Let us find, among 10 films that contain tin, one whose ionisation energy is 4.577 eV within 0.070 eV. We calculate the candidates one by one with PBEsol in GPAW 26.7.0. The atomic positions and cell shapes were taken from a relaxation with PBE.

For each candidate, the band gap is known from earlier calculations and is shown in the table.

| candidate | crystal structure | film | band gap (eV) |
|---|---|---|---|
| Zr2SnO6(010) | – | 8 Å, Sn at the surface | 1.59 |
| GeSnO4(010) | P2_12_12 | 10.2 Å | 1.31 |
| SiSn(0001) | P-6m2 | 7.0 Å, H-capped | 0.37 |
| Hf2Sn3O10(110) | – | 7 Å, Hf at the surface | 1.65 |
| GeSn(110) | zinc blende | 11.0 Å, H-capped | 0.30 |
| SnS(010) | Pnma | 8.1 Å | 1.01 |
| SnPbSe2(100) | P4/nmm | 8.7 Å | 0.80 |
| GeSn2Te2Se(11-20) | P3m1 | 4.3 Å | 0.99 |
| Rb2SnBr6(111) | Fm-3m | 12.7 Å | 1.44 |
| GeSnTeSe(11-20) | R3m | 19.1 Å | 0.48 |

Earlier results for films that contain tin show that those with a larger band gap mostly have a higher ionisation energy. We use this to guide the choice.

1. First up is GeSnTeSe(11-20), with a result of 4.700 eV.
2. Since the result exceeds the target, the next candidate has a smaller band gap. This is SiSn(0001) (0.37 eV), which gives 4.540 eV.

The calculation for SiSn(0001) gives 4.540 eV, which meets the target of 4.577 eV. In all, the search needed two runs.